The goal is a crystal with a mean nearest-neighbour distance of 2.083 Å, within 0.020 Å, from among 12 crystals that contain manganese. Each candidate is computed separately using r2SCAN in VASP 6.6.1. For all candidates, the mean atomic mass is known in advance. The values are as follows.

| candidate | mean atomic mass (u) |
|---|---|
| Mn5FeSi2 (Amm2) | 48.3 |
| MnFe2Co (P4mm) | 56.4 |
| VMnAlB2 (C2/m) | 30.9 |
| Mn3GaCo4 (P4/mmm) | 58.8 |
| Mg2Mn3O8 (C2/m) | 26.3 |
| Na3MnAsCO7 (P2_1/m) | 24.8 |
| MnFeCo3Ni3 (P-4m2) | 58.0 |
| MgMn6Sn6 (P6/mmm) | 82.0 |
| MnAlCo2 (P4/mmm) | 49.9 |
| MgMnO3 (cubic perovskite) | 25.4 |
| Sr2MnO4 (I4/mmm) | 42.0 |
| Sr2MnO3 (C2/c) | 46.4 |

Earlier results for crystals that contain manganese show that those with a higher mean atomic mass mostly have a larger mean nearest-neighbour distance. This guides the choice.

The first candidate is MgMn6Sn6. Its mean nearest-neighbour distance comes out as 2.829 Å. This is too high, so a crystal with a lower mean atomic mass is next: Sr2MnO4, with 42.0 u. It gives 2.084 Å. This crystal fulfils the condition. The search ends after two runs.